The mean nearest-neighbour distance of AlP (zinc blende) depends on the shear strain between [110] and [001]. The aim is a value of 2.3681 Å, within 0.0007 Å. The runs use r2SCAN in VASP. Calculations are available only at 0, +0.75, +1.5 and +2.25 %.

The starting point is 0 %. There the value is 2.3696 Å. A value that is too high came from the first run. That run used a setting at the end of the range. The remaining candidates all lie on one side. +0.75 % comes next. The result is 2.3661 Å. No setting meets the tolerance. The target of 2.3681 Å falls between the results for 0 % and +0.75 %. These two settings are neighbours. 0 % comes closest, at 2.3696 Å. Linear interpolation puts the target at about +0.32 %.